### Screening of crystals of space group P3m1 that contain lead for volume per atom

For 14 crystals of space group P3m1 that contain lead, the question is which one reaches a volume per atom of 27.26 Å³ within 1.00 Å³. One candidate after another is calculated with PET-MAD-S 1.6, using UPET. Listed below is the mean atomic mass of each candidate, known before the search.

| candidate | mean atomic mass (u) |
|---|---|
| SiPb7 | 184.81 |
| Ge3Pb | 106.27 |
| HgPbS2 | 117.98 |
| MgPbSe2 | 97.36 |
| Si3Sn4Pb9 | 151.49 |
| Zr5Ge3PbC3 | 76.44 |
| GePb3C2 | 119.71 |
| Hg4Pb2Te3S3 | 141.31 |
| HgPbSe2 | 141.43 |
| HgPbTe2 | 165.75 |
| Si9Ge2PbC12 | 31.22 |
| SiSn2Pb5 | 162.69 |
| Ge5PbC6 | 53.53 |
| CdPbTeS | 119.82 |

Among crystals of space group P3m1 that contain lead, a higher mean atomic mass has mostly gone with a larger volume per atom in earlier results. The choice of candidate follows this. Calculation begins with Hg4Pb2Te3S3, which gives 33.97 Å³. Too high a result leads to Ge3Pb, a candidate with a lower mean atomic mass (106.27 u). The calculation gives 27.61 Å³. That crystal meets the target of 27.26 Å³, and the search stops here.